At what share of Zn replaced by Cd does ZnO (zinc blende) reach a band gap of 1.81 eV, within 0.06 eV? To find out, I run calculations with HSE06 in VASP 6.6.1. These calculations start from structures relaxed earlier with PBE. For reference, the settings that can be run are 0, 25, 50, 75 and 100 %. Values in between cannot be computed directly.

First run: at 0 %, the value is 2.28 eV.

The starting point was the extreme setting, and the value it produced was too high. Because no setting lies further out, the remaining candidates are all on one side. Running 50 % gives 1.41 eV.

The straight line through the two latest points crosses the target at roughly 27 %. At 25 %, the nearest setting, the value is 1.83 eV.

That is close enough to the target of 1.81 eV, and the search stops after three runs.